# Which share of Al replaced by B brings the volume per atom of AlN (wurtzite) to its target value

Using LDA in SIESTA, we searched for the share of Al replaced by B that brings the volume per atom of AlN (wurtzite) to 7.518 Å³, with a tolerance of 0.200 Å³. Only the settings 0, 25, 50, 75 and 100 % were available for runs, and no values between them have been computed.

We began at 100 % and obtained 5.793 Å³. After the first run, made at an extreme of the range, came out too low, the direction of the search was fixed, and the following run at 75 % produced 6.861 Å³. A linear estimate from the latest two points places the target at roughly 60 %, and the run at the nearest setting, 50 %, returned 7.916 Å³. The search ended without a setting that meets the tolerance. The target of 7.518 Å³ lies between the results for the neighbouring settings 50 % and 75 %, but neither comes close enough, and the nearer of the two is 50 % with 7.916 Å³. A straight line between the two results reaches the target at about 59 %.